Our question is this: which strain along [001] under uniaxial stress brings the volume per atom of AgSbS2 (C2/c) to 24.692 Å³, to within 0.006 Å³? To find out, we run calculations with MACE-MPA-0 in MACE. One practical point before we go on: calculations can be done only at -1.5, -0.75, 0, +0.75 and +1.5 %.

Our first run is at -1.5 %. It gives 24.669 Å³.

The current result is too low. We can use what we know, namely that stretching a crystal usually gives it more volume, to pick -0.75 % as the next setting. It gives 24.695 Å³.

We have hit the target of 24.692 Å³ closely enough, so no more runs are needed. In total the search took two runs.